### Screening crystals of space group R3m that contain carbon for a target density of states near the Fermi level

Among 14 crystals of space group R3m that contain carbon, one with a density of states near the Fermi level of 0.32 states/eV per atom (tolerance 0.01 states/eV per atom) is sought. The density of states near the Fermi level is calculated candidate by candidate using rev-vdW-DF2 in VASP 6.6.1.

For reference, the table below lists the mean nearest-neighbour distance of every candidate from previous calculations.

```
candidate  mean nearest-neighbour distance (Å)
HfSnPbC                                   2.35
Si3SnPbC3                                 2.06
Nb2GaC                                    2.35
SnB4C2                                    1.76
NbC                                       2.08
In4SnC2                                   2.50
GeSn4C3                                   2.26
NbSi4Ge4C                                 2.27
GeSnC2                                    2.04
Si4GeSnC4                                 1.99
Tl4GeC2                                   2.53
Si3GeC6                                   1.74
HfSi4Ge4C                                 2.27
V2GaC                                     2.18
```

Among crystals of space group R3m that contain carbon, a larger mean nearest-neighbour distance has mostly gone with a higher density of states near the Fermi level in earlier results. The search uses this to pick the next candidate.

1. The first calculation, for SnB4C2, gives a density of states near the Fermi level of 0.17 states/eV per atom.
2. As the result is too low, the search moves to a larger mean nearest-neighbour distance, choosing Si3SnPbC3 (2.06 Å). This gives 0.22 states/eV per atom.
3. Since this lies below the target, the next candidate is GeSn4C3, with a larger mean nearest-neighbour distance of 2.26 Å. It gives 0.22 states/eV per atom.
4. The value is below the target. The next candidate has a larger mean nearest-neighbour distance: In4SnC2, at 2.50 Å, which gives 0.30 states/eV per atom.
5. The result falls short of the target, so a crystal with a larger mean nearest-neighbour distance is needed. Tl4GeC2, with 2.53 Å, gives 0.39 states/eV per atom.

The search ended without a match. Going by the results so far and the rule that guided the search, the wanted crystal should have a mean nearest-neighbour distance between 2.50 Å and 2.53 Å, but none of the untried candidates falls within that range. The closest result was that of In4SnC2, at 0.30 states/eV per atom.